The aim was a density of 8.752 g/cm³ for MoGe2 (I4/mmm), with a tolerance of 0.010 g/cm³, reached by varying the biaxial strain in the (001) plane. All runs were done in GPAW at the r2SCAN level. Runs were available for -1, -0.5, 0, +0.5 and +1 %, and only for these.

The run at -1 % came first and yielded 9.033 g/cm³. It is known that stretching a crystal usually lowers its density. With the value too high, 0 % was chosen next and gave 8.896 g/cm³. A linear estimate from the last two runs put the target at about +1.05 %. The run was made at +1 %, the closest setting available, and gave 8.758 g/cm³. This was within the tolerance, and the search ended after three runs.